AlFeCo2 (Heusler): finding the strain along [001] under uniaxial stress that gives the wanted maximum zone-centre phonon frequency without LO shift

At what strain along [001] under uniaxial stress does the maximum zone-centre phonon frequency without LO shift of AlFeCo2 (Heusler) reach 368 cm⁻¹, within 1 cm⁻¹? We answer this with HSE06 calculations in the unnamed code. The calculations can be done at -3.6, -2.4, -1.2 and 0 %. No other settings are available.

The first try is at 0 %, and it gives 350 cm⁻¹.
Since the first setting was at the end of the list and gave a value that is too low, the remaining settings all lie on one side. We take −1.2 %. The result is 356 cm⁻¹.
The linear estimate from the last two runs is about −3.6 %. The nearest setting is −3.6 %. There we get 368 cm⁻¹.
That falls within the tolerance. We are done after three runs.